# Exercise: screening crystals that contain tungsten for a target density

There are 12 candidates, all of them crystals that contain tungsten. We want one with a density of 13.0 g/cm³, accurate to 0.2 g/cm³. The calculations use r2SCAN, run in VASP.

The mean atomic mass of each candidate is already known. It is listed below.

\begin{tabular}{lrr}
\hline
candidate & structure & mean atomic mass (u) \\
\hline
ZrNbW2C4 & C2/m & 74.98 \\
CoPt2W2Si4 & P3m1 & 103.23 \\
VW3Si8 & Immm & 68.93 \\
WPb2TeO8 & I-4 & 71.15 \\
RuWMo2 & Heusler & 119.20 \\
TaW2N3 & Amm2 & 98.44 \\
WMoSi2Ge2 & Amm2 & 80.20 \\
VW2MoSi8 & P2/m & 61.60 \\
Ta2Nb2W & Fmm2 & 146.31 \\
W2Mo5 & C2/m & 121.06 \\
WMo2N3 & Cmc2\_1 & 69.63 \\
Ti4Ta2WMoSi8 & Amm2 & 66.11 \\
\hline
\end{tabular}

Earlier results for crystals that contain tungsten show a trend. Those with a higher mean atomic mass mostly have a higher density. We use this to guide the choice.

A first calculation for WMo2N3 yields a density of 11.5 g/cm³. The last result lies below the target. We pick WMoSi2Ge2, since its mean atomic mass of 80.20 u is higher. Its result is 9.4 g/cm³. For WMoSi2Ge2, the value went the wrong way. So the mean atomic mass does not fully determine the outcome. The search goes on. We are below the target. We therefore move to a higher mean atomic mass. The candidate RuWMo2 has 119.20 u and gives 12.9 g/cm³. The value matches the target within the tolerance. This crystal is the one sought, found after three runs.